**Band gap of GaS (single layer) and the biaxial strain in its plane required for a given value**

The band gap of GaS (single layer) is to be brought to 3.4 eV, within 0.1 eV, by adjusting the biaxial strain in its plane. Each run is an HSE06@PBE calculation in GPAW 26.7.0. The geometries were taken from an earlier relaxation with PBE. Runs can be performed only at -1.2, 0, +1.2 and +2.4 %.

The first calculation, at 0 %, yields 3.1 eV.

The result lies below the target. To learn which way to go, a second calculation is made at -1.2 %, giving 3.5 eV. That result lies within the tolerance, and the search is complete.